### Controlling the volume per atom of AlCu3 (Fm-3m) through the biaxial strain in the (110) plane

To locate the biaxial strain in the (110) plane giving a volume per atom of 12.103 Å³ (within 0.020 Å³) for AlCu3 (Fm-3m), a series of WC calculations was run in SIESTA 5.4.2. The grid of settings comprised -1.5, -0.75, 0, +0.75 and +1.5 % only.

A first calculation was made at 0 % and gave 11.979 Å³. The result was too low. It is known that stretching a crystal usually gives it more volume. The search therefore moved to +0.75 %, and this run gave 12.104 Å³. The value was within the tolerance, and the search was complete after two runs.